Runs with PET-OMat-S in UPET determine at which share of Ge replaced by Si the lattice parameter c of PdPtGe (Pm) comes to 6.599 Å, within 0.010 Å. No settings other than 0, 33.3, 66.7 and 100 % are available for runs.

At 66.7 % the result is 6.518 Å.

Too low, with no direction known from one run. A second run at 0 % yields 6.660 Å.

By a straight line through the last two runs, the target lies near 29 %. At 33.3 %, the nearest available setting, the result is 6.603 Å.

The result is within the tolerance, and the search stops.